We search among 14 crystals of three elements for one with a band gap of 2.875 eV within 0.200 eV, computing one candidate after the other with vdW-DF-cx in SIESTA 5.4.2. The structures come from a prior relaxation with LDA.

Each candidate comes with a known mean atomic mass, listed below.

```
candidate	structure	mean atomic mass (u)
Sc3GaO6	R-3	30.06
Ba3GeO5	I4/mcm	62.73
WMoN2	P3m1	76.95
ScAlN2	R3m	24.99
TaNO	P2_1/c	70.32
Ni3Sn2Sb2	C2/m	93.86
Na3LiS4	P-3m1	25.52
ScAl5N6	R3	21.99
NaLaI4	Pmc2_1	111.58
Al5GaN6	R3	24.06
Co2Ni2Pd	I4mm	68.33
NbAlRu2	Heusler	80.51
ScInO3	R3c	41.55
BaTiO3	Amm2	46.64
```

Among crystals of three elements, a higher mean atomic mass mostly goes with a smaller band gap, according to earlier results. This guides our choice of candidates. The first candidate is NbAlRu2, and its band gap comes out as 0.000 eV. That is too low, so we take a crystal with a lower mean atomic mass: Na3LiS4, with 25.52 u. It gives 1.319 eV. Too low, so we turn to a lower mean atomic mass and pick ScAl5N6 (21.99 u). The result is 3.833 eV. Too high, so we turn to a higher mean atomic mass and pick ScAlN2 (24.99 u). The result is 2.989 eV. The search ends with ScAlN2, which gives 2.989 eV and meets the target of 2.875 eV.